Matching a desired maximum zone-centre phonon frequency without LO shift within a set of crystals of space group I4/mmm

Among 9 crystals of space group I4/mmm, I looked for one with a maximum zone-centre phonon frequency without LO shift of 611.1 cm⁻¹ within 30.0 cm⁻¹, calculating the maximum zone-centre phonon frequency without LO shift with AM05 in SIESTA for one candidate at a time.

Table 1 lists the volume per atom of each candidate, taken from earlier calculations.

| candidate | volume per atom (Å³) |
|---|---|
| Li2SiN2 | 14.34 |
| Na2NiO2 | 19.03 |
| Hf2Ag | 19.79 |
| YSc2N3 | 12.36 |
| Sc2SeO2 | 14.53 |
| BaAl4 | 22.86 |
| LaFe2As2 | 16.79 |
| Li2GeN2 | 15.11 |
| Cu2PbS2 | 17.51 |

The choice of candidates was guided by earlier results for crystals of space group I4/mmm, in which a larger volume per atom was mostly accompanied by a lower maximum zone-centre phonon frequency without LO shift.

My first calculation was for Li2SiN2, giving 1229.6 cm⁻¹. The value exceeds the target. I therefore chose a candidate with a larger volume per atom, namely Hf2Ag (19.79 Å³), and obtained 162.5 cm⁻¹. A linear estimate from the last two results places the target near a volume per atom of 17.50 Å³. The nearest remaining candidate is Cu2PbS2, with 17.51 Å³, which gave 297.3 cm⁻¹. That is too low. Moving to a smaller volume per atom, I calculated Sc2SeO2, whose volume per atom is 14.53 Å³, and found 599.3 cm⁻¹. The crystal thus meets the criterion, and the search was complete after four runs.